This section determines, by PBEsol calculations in VASP 6.6.1, the pressure for which the mean nearest-neighbour distance of NbSnS2 (P6_3/mmc) is 2.515 Å, within 0.002 Å. The admissible settings for a run are limited to 0, 1.5, 3, 4.5 and 6 GPa.

A first calculation at 0 GPa gives a value of 2.536 Å. At this stage the result was too high. It is known that pressure usually brings the atoms closer together. Accordingly, the search moved to 1.5 GPa, where the calculated value was 2.524 Å. Drawing a straight line through the two latest results gives about 2.6 GPa for the target. The run is made at 3 GPa, the nearest available setting, and yields 2.514 Å. As this is within the tolerance of the target value, no further runs were made. The search required three runs.